Mg2TiGeO6 (R3): steering its volume per atom with the biaxial strain in the (0001) plane

For Mg2TiGeO6 (R3), the goal is a volume per atom of 10.638 Å³, with a tolerance of 0.030 Å³. The setting to vary is the biaxial strain in the (0001) plane, and each run is a MACE-MPA-0+D3(BJ) calculation in MACE 0.3.16. The available runs cover 0, +1.2, +2.4 and +3.6 % and nothing in between.

The search opens at 0 %, where the result is 10.114 Å³. It is known that stretching a crystal usually gives it more volume. With the current value too low, the search moves to +2.4 % and obtains 10.462 Å³.

A linear estimate based on the last two runs lands at about +3.6 %, so the next run uses +3.6 %, the nearest available setting. It gives 10.641 Å³. With the target reached within the tolerance, no further runs are needed. In total the search took three runs.